## A search among crystals that contain boron for a chosen Young's modulus

Among 14 crystals that contain boron, I wanted to find one with a Young's modulus of 226.89 GPa, allowing 20.00 GPa. Rather than calculating all of them, I computed the Young's modulus with r2SCAN in the unnamed code for one candidate after another.

I begin with the formation energy of the candidates, known from earlier calculations and given in the table below.

| candidate | formation energy (eV/atom) |
|---|---|
| BaInBO3F2 (P-62c) | -2.933 |
| NiB (Cmcm) | -0.245 |
| TaV2B6 (R-3m) | -0.722 |
| AlGaBAs3 (P3m1) | -0.198 |
| HfTiB2 (P4/mmm) | -0.380 |
| GaBP2 (P3m1) | -0.217 |
| InBPN (P3m1) | -0.240 |
| YB2 (P6/mmm) | -0.642 |
| ThMoB4 (Cmmm) | -0.602 |
| LaB6 (Pm-3m) | -0.629 |
| LuB2 (P6/mmm) | -0.778 |
| B6PN5 (Cm) | -0.803 |
| GaBP2 (Pmc2_1) | -0.318 |
| YAg2B2C (I4/mmm) | -0.135 |

My choice is guided by earlier results for crystals that contain boron, in which those with a higher formation energy mostly show a lower Young's modulus.

A first calculation, for B6PN5, gives 692.44 GPa.

The result is above the target. Moving to a higher formation energy, I took YAg2B2C, at -0.135 eV/atom, which gives 141.06 GPa.

A straight line through the last two results puts the target at a formation energy of about -0.239 eV/atom. Of the remaining candidates, InBPN comes nearest, at -0.240 eV/atom, and it gives 200.20 GPa.

As the value is too low, I went on to GaBP2 (Pmc2_1), whose formation energy of -0.318 eV/atom is lower. The calculation gives 220.07 GPa.

This is the crystal I was looking for, so the search ends here, after four runs.